# Mean nearest-neighbour distance of Ir (fcc) as a function of shear strain between [001] and [110]

At which shear strain between [001] and [110] does Ir (fcc) have a mean nearest-neighbour distance of 2.66 Å, within 0.01 Å? To be answered by MEAM calculations in LAMMPS. Runs are available only at 0, +1.8, +3.6 and +5.4 %.

Start at 0 %. Result: 2.72 Å. Result of the first run is above the target. That run already sat at the limit of the range, so the search can only move one way. +1.8 % gives 2.70 Å. A line through the last two results gives about +5.4 %. Nearest setting is +5.4 %, result 2.66 Å. This is within the tolerance around the target of 2.66 Å, so the search ends here after three runs.